**The maximum zone-centre phonon frequency without LO shift of crystals of two elements: a search for a target value**

Here we search among crystals. There are 9 crystals of two elements to choose from. We want a maximum zone-centre phonon frequency without LO shift of 478.1 cm⁻¹ (within 10.0 cm⁻¹). Each calculation uses SevenNet 0.13.0 with SevenNet-0 and covers one candidate.

Each candidate's bulk modulus is known from earlier calculations. The table lists them.

| candidate | bulk modulus (GPa) |
|---|---|
| Ge11Sn (P3m1) | 41.7 |
| Au4Ru (R-3m) | 125.3 |
| Zr3Au4 (R-3) | 138.7 |
| Al2Co (CdI2 type) | 173.2 |
| CoRh (WC type) | 137.9 |
| GaN (zinc blende) | 183.4 |
| NbN (NiAs type) | 299.7 |
| Ga2O3 (R-3c) | 202.2 |
| MnFe6 (C2/m) | 127.5 |

Among crystals of two elements, a higher bulk modulus mostly goes with a higher maximum zone-centre phonon frequency without LO shift. This guides our choice.

Candidate one is Au4Ru, with a result of 281.1 cm⁻¹.

Since the value is too low, a crystal with a higher bulk modulus is chosen next. This is Ga2O3, with 202.2 GPa, and it gives 650.5 cm⁻¹.

A linear estimate gives a bulk modulus of about 166.3 GPa. We choose Al2Co, whose bulk modulus of 173.2 GPa is the closest remaining. The calculation gives 352.1 cm⁻¹.

Draw a straight line through the last two results. It puts the target at a bulk modulus of about 185.4 GPa. Of the candidates left, GaN comes nearest, at 183.4 GPa. It gives 471.2 cm⁻¹.

We have found the crystal we were looking for. The search is over.